This search looked for a crystal among 10 crystals that contain lanthanum whose band gap was 3.46 eV to within 0.10 eV. Each candidate was calculated separately with optB88-vdW in SIESTA 5.4.2.

Earlier calculations had already given volume per atom for every candidate. These values are listed below.

<table>
<tr><th>candidate</th><th>volume per atom (Å³)</th></tr>
<tr><td>LaAg (CsCl type)</td><td>27.34</td></tr>
<tr><td>KLaHfTiO6 (Pm)</td><td>13.12</td></tr>
<tr><td>LaNbO4 (C2/c)</td><td>14.13</td></tr>
<tr><td>LaIr3Ge2 (P6/mmm)</td><td>18.30</td></tr>
<tr><td>LaScIr4 (F-43m)</td><td>18.24</td></tr>
<tr><td>La2MgCdAg4 (P4/mmm)</td><td>23.38</td></tr>
<tr><td>K2Sr3La2O7 (Immm)</td><td>18.56</td></tr>
<tr><td>LaZn5 (P6/mmm)</td><td>17.71</td></tr>
<tr><td>LaYO3 (P3m1)</td><td>15.20</td></tr>
<tr><td>LaAlO3 (Imma)</td><td>11.19</td></tr>
</table>

The choice was guided by earlier results for crystals that contain lanthanum: in most of them, a larger volume per atom came with a smaller band gap.

For the first candidate, LaScIr4, the calculated band gap was 0.00 eV. Since the last result fell short of the target, LaAlO3 was tried next, as its volume per atom of 11.19 Å³ was smaller. It gave 3.74 eV. A straight line through the last two results gave about 11.72 Å³ for the volume per atom at the target. The candidate left closest to this was KLaHfTiO6, at 13.12 Å³, and it gave 2.20 eV. Outcome of the search: no match. Following the results and the rule used to choose candidates, the volume per atom of the wanted crystal was expected to lie between 11.19 Å³ and 13.12 Å³. No untried candidate was in that window. The closest value, 3.74 eV, came from LaAlO3.